We have 11 crystals of two elements and want one with a minimum direct gap of 6.032 eV, give or take 0.200 eV. Each candidate gets its own PBEsol calculation in PySCF. The atomic positions and cell shapes are relaxed beforehand with PBE.

The following table gives the known mean atomic mass of each candidate.

| candidate | structure | mean atomic mass (u) |
|---|---|---|
| Si2Ge | I-4m2 | 42.9 |
| SiGe | wurtzite | 50.4 |
| GeO2 | P3_221 | 34.9 |
| InBr | CsCl type | 97.4 |
| Y2O3 | P-3m1 | 45.2 |
| NaF | rock salt | 21.0 |
| RuSi | zinc blende | 64.6 |
| GeO2 | P6_222 | 34.9 |
| TlBr | CsCl type | 142.1 |
| GaP | wurtzite | 50.3 |
| Si9Ge5 | C2 | 44.0 |

The search draws on a trend in earlier results for crystals of two elements. Those with a higher mean atomic mass mostly show a smaller minimum direct gap.

GeO2 (P6_222) goes first, with a minimum direct gap of 2.884 eV. Since the value lies below the target, we choose NaF for its lower mean atomic mass, 21.0 u. Its result is 6.061 eV. This is the crystal the search is after, found after two runs.